We now ask at which biaxial strain in the (0001) plane the minimum direct gap of YScGaN3 (P3m1) reaches 1.702 eV, to within 0.007 eV, and we answer this with calculations using PBE in FLEUR. The crystal structures used here had been relaxed beforehand with PBEsol. Here the choice is limited: a run can be performed at -2.25, -1.5, -0.75 and 0 %, and at no other setting.

Our first run is made at 0 % and returns 1.795 eV.

A value that is too high at an end of the range tells us which way to go, since settings exist on one side only. The next step is -0.75 %, and this run gives 1.752 eV.

By a linear estimate from the last two runs, the target should lie at about -1.62 %. The run at -1.5 %, the nearest setting available, gives 1.706 eV.

The result therefore lies close enough to the target of 1.702 eV, and we stop after three runs.